At what biaxial strain in the (0001) plane does the in-plane stress of K2BrCl (R-3m) reach -0.23 GPa within 0.04 GPa? Runs with MACE-MPA-0 in MACE settle this. Calculations are available only at -1.6, -0.8, +0.8 and +1.6 %, so the answer must be chosen from these settings.

In the first run, at -1.6 %, the value obtained is -0.43 GPa. Because more stretching needs more tensile stress, a value that is too low calls for a move to +0.8 %. That setting gives 0.22 GPa. A straight line through the two latest results gives about -0.86 % for the target. The nearest available setting, -0.8 %, yields -0.22 GPa. The result is within the tolerance, which ends the search after three runs.